## Finding the pressure that gives BaTiO3 (R3m) the wanted band gap

This section looks for the pressure that brings the band gap of BaTiO3 (R3m) to 2.236 eV within 0.010 eV. Each run is a PBEsol calculation in VASP 6.6.1. The available settings are 0, 2.5, 5 and 7.5 GPa. Nothing in between can be computed.

The first setting is 2.5 GPa, which gives 2.127 eV.

Since the value is too low and one run gives no direction, we try 5 GPa next, which gives 2.026 eV.

Fitting a straight line to the last two points gives about -0.2 GPa. The closest setting we can use is 0 GPa, with a result of 2.236 eV.

That falls within the tolerance, so the search is finished.